Tuning the minimum direct gap of AlGaCu2S4 (I-4) by biaxial strain in the (001) plane

At which biaxial strain in the (001) plane does the minimum direct gap of AlGaCu2S4 (I-4) reach 1.139 eV, within 0.007 eV? We answer this with PBE calculations in the unnamed plane-wave code. We can only run the calculations at -3, -2, -1 and 0 %.

We start at 0 % and get 1.094 eV. The value from the first run, made at the extreme setting, is too low. With only one direction left, we take -1 % next. The result is 1.141 eV.

This is within the tolerance, so the search ends here. Interpolation between the runs puts the exact value of 1.139 eV at roughly -0.96 %.